# Choice of pressure for a target mean nearest-neighbour distance of CsHgF3 (cubic perovskite)

We search for the pressure that brings the mean nearest-neighbour distance of CsHgF3 (cubic perovskite) to 2.390 Å, within 0.005 Å, using r2SCAN calculations in GPAW. Results can be obtained for 0, 2.5, 5 and 10 GPa, but not for intermediate or other settings.

The run at 0 GPa comes first and gives 2.490 Å. The result so far is too high. The search continues on the side indicated by the fact that pressure usually brings the atoms closer together, with 5 GPa giving 2.433 Å.

By linear estimate from the last two runs, the target lies at about 8.8 GPa. The run at 10 GPa, the nearest setting available, gives 2.392 Å. This lies within the tolerance, and the search is complete.